### Strain along [100] under uniaxial stress and the mean nearest-neighbour distance of GaAl3As4 (Amm2)

For GaAl3As4 (Amm2), the aim is a mean nearest-neighbour distance of 2.4559 Å within 0.0003 Å, reached by varying the strain along [100] under uniaxial stress. The runs use PBEsol in the unnamed code. Runs can be carried out at -3, -1.5, 0, +1.5 and +3 %, and at no other setting.

Starting at -1.5 %, the calculation returns 2.4447 Å.

Physical reasoning fixes the next step. The present value is too low, and stretching a crystal usually moves its atoms apart, so the search continues with +1.5 %, giving 2.4560 Å.

With the result inside the tolerance, the search is complete after two runs.

The runs, interpolated, indicate that 2.4559 Å is met exactly at about +1.47 %.